## The density across crystals of space group P4/mmm and the crystal closest to a target

We search 12 crystals of space group P4/mmm for a density of 3.88 g/cm³, within 0.30 g/cm³, calculating one candidate after another with r2SCAN in the unnamed code. Here is the mean atomic mass of every candidate, which we know beforehand.

| candidate | mean atomic mass (u) |
|---|---|
| HfTiN2 | 63.6 |
| WMo3 | 117.9 |
| Al2Mo | 50.0 |
| CoNiSn2 | 88.8 |
| NaLaHf2O6 | 61.5 |
| NiPd | 82.6 |
| HfSnO4 | 60.2 |
| Zn3Ni | 63.7 |
| NbRuMo2 | 96.5 |
| CsKF2 | 52.5 |
| Mg5ZnO6 | 23.6 |
| Ta2CN | 97.0 |

We can use what is known for crystals of space group P4/mmm. In earlier results, those with a higher mean atomic mass mostly had a higher density, so that is how we pick.

For NaLaHf2O6, the first candidate, the density is 7.47 g/cm³. Since that is too high, we choose Mg5ZnO6, with a lower mean atomic mass of 23.6 u, and obtain 4.18 g/cm³. That matches the target 3.88 g/cm³ within the tolerance, so this is the crystal we wanted.